Among 8 films that contain strontium, one with an ionisation energy of 4.037 eV, within 0.100 eV, is sought. Candidates are calculated one at a time with SCAN in VASP 6.6.1. The structures were relaxed beforehand with r2SCAN. The table lists the band gap of each candidate from earlier calculations.

| candidate | crystal structure | film | band gap (eV) |
|---|---|---|---|
| SrCl2(110) | fluorite | 12.2 Å | 5.261 |
| Sr2TiSnO6(100) | I4/m | 11.2 Å | 3.067 |
| SrAlSnH(11-20) | P3m1 | 8.9 Å | 0.516 |
| Sr2TaGaO6(100) | I4/m | 11.1 Å | 3.691 |
| SrS(110) | rock salt | 16.9 Å | 2.483 |
| SrTe(001) | rock salt | 13.4 Å | 2.269 |
| Sr3As4(010) | Fdd2 | 8.9 Å | 0.874 |
| SrCaOsH6(110) | F-43m | 10.4 Å | 2.283 |

Among films that contain strontium, a larger band gap mostly goes with a higher ionisation energy, according to earlier results. The search uses this.

First comes Sr2TiSnO6(100), which gives 6.548 eV.

This is above the target. A candidate with a smaller band gap should help, and SrAlSnH(11-20) has one, at 0.516 eV. Its result is 4.000 eV.

Being close enough to 4.037 eV, this crystal ends the search.